Searching over the thickness of a film with (11-20) faces for a target mean nearest-neighbour distance in WSi2 (P6_222)

Our question concerns WSi2 (P6_222): for which thickness of a film with (11-20) faces is its mean nearest-neighbour distance equal to 2.5140 Å, within a tolerance of 0.0030 Å? We answer it by calculation, using UPET 0.3.1 with PET-MAD-S 1.6. The calculations can be carried out only at the following settings: 3.1, 5.3, 7.6 and 9.9 Å.

We begin at 7.6 Å and obtain 2.5224 Å. This is too high. Since a single run does not tell us in which direction to go, we make a second run at 9.9 Å, which gives 2.5292 Å.

The last step went the wrong way, so we turn to the other side and try 5.3 Å. This gives 2.5156 Å. This is within the tolerance of the target, so the search ends here after three runs.